### Target minimum direct gap across crystals that contain tin

This search looks for a minimum direct gap of 4.128 eV, within 0.100 eV, among 11 crystals that contain tin, calculating one candidate at a time with r2SCAN in VASP. All calculations use structures previously relaxed with PBEsol.

The table lists the known mean atomic mass of each candidate.

```json
[
  {"candidate": "Hf2SnPb3O9", "structure": "P3m1", "mean atomic mass (u)": 83},
  {"candidate": "SrSnO3", "structure": "I4/mcm", "mean atomic mass (u)": 51},
  {"candidate": "Cs2SnPbI6", "structure": "P4/m", "mean atomic mass (u)": 135},
  {"candidate": "Ba3Hf2SnO9", "structure": "P4/mmm", "mean atomic mass (u)": 69},
  {"candidate": "WSn2O5", "structure": "C2/m", "mean atomic mass (u)": 63},
  {"candidate": "Si3SnO8", "structure": "C2", "mean atomic mass (u)": 28},
  {"candidate": "KSnP", "structure": "P6_3mc", "mean atomic mass (u)": 63},
  {"candidate": "CsSnBr3", "structure": "cubic perovskite", "mean atomic mass (u)": 98},
  {"candidate": "CdCu2SnTe4", "structure": "I-42m", "mean atomic mass (u)": 109},
  {"candidate": "Si3Ge3Sn2", "structure": "Cm", "mean atomic mass (u)": 67},
  {"candidate": "CsRbSnI5Br", "structure": "Imm2", "mean atomic mass (u)": 117}
]
```

Earlier results for crystals that contain tin show that a higher mean atomic mass mostly goes with a smaller minimum direct gap. This guides the choice.

First calculated is SrSnO3: 2.567 eV. Since the result lies below the target, Si3SnO8 comes next, with a lower mean atomic mass of 28 u. Its value is 4.159 eV. The search ends here. This crystal meets the target of 4.128 eV.